## InAlN2 (P3m1): the biaxial strain in the (11-20) plane that gives a chosen strain normal to the plane

The strain normal to the plane of InAlN2 (P3m1) should reach -0.8 % within 0.2 %. The biaxial strain in the (11-20) plane is varied to find the point. Method: PBEsol, program: VASP 6.6.1. The available settings are -2, -1, +1 and +2 %. No others can be run.

The first run is at -2 %. It gives 1.8 %. A crystal that is stretched in a plane usually gets thinner across it. The value so far is too high. So -1 % is tried next. It gives 0.8 %. Drawing a straight line through the two latest runs points to about +0.6 %. So the next run is at +1 %, which gives -0.8 %. This is close enough. The search is complete after three runs.